Among 8 films that contain copper, find one with an ionisation energy of 4.78 eV to within 0.04 eV. Each candidate needs its own PBEsol calculation in SIESTA. The calculations used structures already relaxed with a different method, r2SCAN.

The table shows the band gap for every candidate, taken from earlier calculations.

```
candidate         crystal structure    film  band gap (eV)
LuZnCuAs2(11-20)               P3m1   8.1 Å            0.6
Cu2SiTe3(100)                  Imm2   4.2 Å            0.9
CaCuP(11-20)               P6_3/mmc   4.0 Å            1.2
Cu2O(111)                     Pn-3m   9.7 Å            0.5
Cu2GeS3(010)                   Imm2   5.5 Å            0.1
Cu2GeSe3(100)                  Imm2   4.0 Å            0.8
Cu2S(001)                  P4_32_12   7.8 Å            1.1
CuSbS2(100)                    Pnma  15.0 Å            0.2
```

For films that contain copper, earlier results link band gap and ionisation energy. Where the band gap is larger, the ionisation energy is mostly lower. That steers the search.

Start with LuZnCuAs2(11-20). The calculated ionisation energy is 4.00 eV. This is below the target. Next comes Cu2GeS3(010), whose band gap is smaller: 0.1 eV. It gives 4.99 eV. The last two results, joined by a straight line, point to a band gap of roughly 0.2 eV. Next: CuSbS2(100) (0.2 eV), result 5.05 eV. This goes the wrong way. CuSbS2(100) breaks the rule of thumb, which shows that the band gap alone does not decide. The search continues. A larger band gap should bring the value down. So we try Cu2O(111), at 0.5 eV. The result is 4.81 eV. This is the crystal we were looking for.